The density of Cu2HgI4 (I-42m) is to be brought to 6.068 g/cm³, within 0.010 g/cm³, by varying the biaxial strain in the (100) plane. Each run is a GFN1-xTB calculation in tblite. The accessible settings are limited to -2.4, -1.2, 0, +1.2 and +2.4 %.

Starting at 0 %, the result is 5.919 g/cm³. -1.2 % is chosen next, because the value is too low and stretching a crystal usually lowers its density. It gives 5.991 g/cm³. A straight line through the last two runs reaches the target at about -2.5 %. The nearest available setting is -2.4 %, which gives 6.064 g/cm³. The result is close enough to 6.068 g/cm³, and the search is complete after three runs.

In order, the runs were as follows.

```
strain (%)	density (g/cm³)
0	5.919
-1.2	5.991
-2.4	6.064
```